Question: at which biaxial strain in the (001) plane does SiSn3C4 (P-43m) reach an electronic permittivity of 8.994, to within 0.010? The answer comes from LDA calculations run in the unnamed code. Runs exist for -1.6, -0.8, 0, +0.8 and +1.6 % and for no other settings.

We start at -0.8 %, which gives 8.933. Too low so far. To see which way the value moves, we add a run at -1.6 %, which gives 8.886. From the last two runs, a linear estimate gives roughly +0.24 %. The next run is at 0 %, the nearest available, and gives 8.998. That meets the target: at 0 % the value is 8.998, after three runs.